The task is to find the biaxial strain in the (001) plane that gives ZrHfO4 (P-4m2) a mean nearest-neighbour distance of 2.110 Å within 0.002 Å. Each run is a PET-OMat-S+D3(BJ) calculation in UPET 0.3.1. Runs are restricted to the following settings: 0, +1.5, +3 and +4.5 %.

At 0 %, the first calculation gives 2.068 Å.

So far the value is too low. The next setting follows from the fact that stretching a crystal usually moves its atoms apart, which points to +3 %. Its result is 2.096 Å.

Linearly, the last two runs point to about +4.5 %. The nearest setting is +4.5 %, and the calculation there gives 2.110 Å.

With this result inside the tolerance, the search is complete after three runs.